Calculations with PET-OMat-S in UPET 0.3.1 are used to find the biaxial strain in the (001) plane at which TaNbAl4Ni2 (Cm) attains a volume per atom of 14.99 Å³, to within 0.01 Å³. Calculations are available only at the settings 0, +0.75, +1.5 and +2.25 %.

Starting at 0 %, the calculation returns 14.78 Å³. Physical reasoning fixes the next step. The present value is too low, and stretching a crystal usually gives it more volume, so the search continues with +0.75 %, giving 14.85 Å³. A straight line through the last two runs reaches the target at about +2.25 %. The nearest available setting is +2.25 %, which gives 14.98 Å³. This value lies within the tolerance of the target, so the search stops here.